Let's find, for Ba2TiSnO6 (P4/mmm), the biaxial strain in the (001) plane at which the volume per atom is 14.167 Å³, allowing 0.040 Å³ either way. The calculations are done with PET-OMat-S in UPET. Our options for the calculation are 0, +1.5, +3 and +4.5 %. Any answer has to be one of these.

We start at 0 % and get 13.908 Å³. With the value too low, and given that stretching a crystal usually gives it more volume, the next setting to try is +3 %. It gives 14.467 Å³. Put a straight line through the last two results and it crosses the target around +1.4 %. The closest setting on offer is +1.5 %, which gives 14.181 Å³. Close enough to 14.167 Å³, and the search ends after three runs.